## Selecting from crystals of space group P3m1 by transverse speed of sound

Calculations with Stillinger-Weber in LAMMPS 22 Jul 2025, one candidate at a time, look for a transverse speed of sound of 2.3 km/s within 0.1 km/s among 13 crystals of space group P3m1. The candidates with their known mean atomic mass:

| candidate | mean atomic mass (u) |
|---|---|
| ZnCd2HgS4 | 77.38 |
| Cd2HgSeS2 | 94.75 |
| Zn3HgSe4 | 89.08 |
| ZnCd3SeS3 | 72.22 |
| Cd8TeSe3S4 | 87.00 |
| Zn3HgTe4 | 113.39 |
| ZnCd3Te2Se2 | 101.97 |
| Zn6CdHgS8 | 60.11 |
| Zn3HgS4 | 65.62 |
| Zn2CdHg3Se6 | 109.90 |
| Cd2TeSe | 107.85 |
| Zn4Hg2SeS5 | 75.16 |
| Cd5HgTe6 | 127.35 |

Previous results for crystals of space group P3m1 mostly pair a higher mean atomic mass with a lower transverse speed of sound, and candidates are chosen accordingly.

First candidate: Zn3HgSe4, 2.0 km/s. Below the target, so a lower mean atomic mass is tried next. Zn4Hg2SeS5, at 75.16 u, gives 2.1 km/s. Since the target is undershot, the next candidate is Zn3HgS4, whose mean atomic mass is lower at 65.62 u, and it returns 2.2 km/s. This crystal is the one looked for, and the search ends here.